## Biaxial strain in the (001) plane as a control parameter for the density of SrCaTi2O6 (I-42m)

The question is at which biaxial strain in the (001) plane the density of SrCaTi2O6 (I-42m) reaches 4.696 g/cm³, within 0.008 g/cm³. We answer it with rigid-ion Morse calculations in LAMMPS 22 Jul 2025. No settings other than -3.6, -2.4, -1.2 and 0 % can be used for a run.

The first run, at 0 %, gives 4.533 g/cm³. Known from physics: stretching a crystal usually lowers its density. With the current value too low, the search moves to -1.2 % and obtains 4.589 g/cm³. A straight line through the last two runs reaches the target at about -3.5 %. The nearest available setting is -3.6 %, which gives 4.698 g/cm³. The result is within the tolerance, which completes the search. In total we made three runs.